### Screening crystals that contain silicon for a given minimum direct gap

Among 13 crystals that contain silicon, one with a minimum direct gap of 3.2 eV, within 0.2 eV, is sought. Calculations use revTPSS in VASP 6.6.1, for one candidate at a time. The table below gives the known mean atomic mass of each candidate.

| candidate | structure | mean atomic mass (u) |
|---|---|---|
| SiGeSn2O8 | Imm2 | 38.8 |
| Si4Ge3Sn | Pmm2 | 56.1 |
| Si3CO8 | C2/m | 18.7 |
| Mg4Si2GeSnN8 | P1 | 28.5 |
| SiO2 | R32 | 20.0 |
| SiO2 | rutile | 20.0 |
| Sr2SiO4 | I4/mmm | 38.2 |
| ZrSi3O8 | C2/m | 25.3 |
| SiGe4 | I-4m2 | 63.7 |
| HfSiSn2O8 | Cmmm | 47.7 |
| Mg2SiO4 | spinel | 20.1 |
| Mg4ZrSi2SnN8 | P1 | 29.7 |
| SiO2 | P4_12_12 | 20.0 |

Earlier results for crystals that contain silicon show that those with a higher mean atomic mass mostly have a smaller minimum direct gap. This guides the choice of candidate.

The first candidate is Mg2SiO4. Its minimum direct gap comes out at 5.0 eV.

The result is too high. We turn to a higher mean atomic mass and choose Mg4ZrSi2SnN8 (29.7 u). It yields 2.8 eV.

The last two results define a straight line. It meets the target at a mean atomic mass of about 28.0 u. Mg4Si2GeSnN8, at 28.5 u, is nearest among those left. It yields 2.9 eV.

Too low. The next candidate should have a lower mean atomic mass. ZrSi3O8, at 25.3 u, gives 3.2 eV.

This is the crystal that was looked for. The search took four runs.